Which of the crystals that contain boron has the wanted effective hole mass?

The task is to find, among 12 crystals that contain boron, a crystal whose effective hole mass is 0.4 mₑ. A deviation of 0.1 mₑ is allowed. The calculations use PBEsol in CP2K 2026.2, one crystal after another. The structures used here come from an earlier relaxation with PBE.

The table lists the band gap for each candidate. These values come from earlier calculations.

| candidate | structure | band gap (eV) |
|---|---|---|
| BaSrLi8B4O12 | Cmmm | 3.894 |
| Al3Ga2BN6 | P3m1 | 2.797 |
| Sc2Al3BN6 | P3m1 | 2.169 |
| B3PN2 | Cmc2_1 | 2.915 |
| Al3InB2N6 | P3m1 | 1.002 |
| ScAlB2N4 | P-42m | 2.009 |
| Al3GaB2N6 | P3m1 | 3.431 |
| B6P5N | P31m | 0.794 |
| YAl3B2N6 | P3m1 | 2.207 |
| B3P2N | Cmc2_1 | 1.606 |
| SrLi8MgB4O12 | P2/m | 4.408 |
| Y2Al3BN6 | P3m1 | 1.151 |

Earlier results for crystals that contain boron show that those with a larger band gap mostly have a larger effective hole mass. We use this to choose the next candidate.

The first candidate is B3P2N. Its effective hole mass comes out as 0.6 mₑ. The value is above the target. The next candidate should have a smaller band gap. We take Y2Al3BN6, whose band gap is 1.151 eV. The result is 0.9 mₑ. For Y2Al3BN6 the value moved the wrong way. The rule of thumb fails here. The band gap alone does not decide the result. We continue. We are too high. A crystal with a smaller band gap should help. B6P5N has 0.794 eV and gives 0.4 mₑ. This crystal is the one we were looking for.